Tuning the strain normal to the plane of Zn3TeSeS (P3m1) by adjusting the biaxial strain in the (11-20) plane

We want to find the biaxial strain in the (11-20) plane at which Zn3TeSeS (P3m1) has a strain normal to the plane of −2.72 %, allowing a tolerance of 0.30 %. The calculations use SevenNet-l3i5 in SevenNet. The calculations are restricted to the following settings: -3, -1.5, +1.5 and +3 %.

A first calculation at −3 % gives a value of 3.37 %. Because a crystal that is stretched in a plane usually gets thinner across it, a result that is too high tells us which side of the range to try next. We therefore choose −1.5 % and obtain 1.64 %. The last step went the right way but not far enough, so the next run is at +1.5 %, further on. It gives −1.50 %. Based on a linear estimate through the last two runs, the target should lie at about +2.7 %. At +3 %, the nearest available setting, the result is −2.83 %. The search ends here, since −2.83 % at +3 % lies within the tolerance.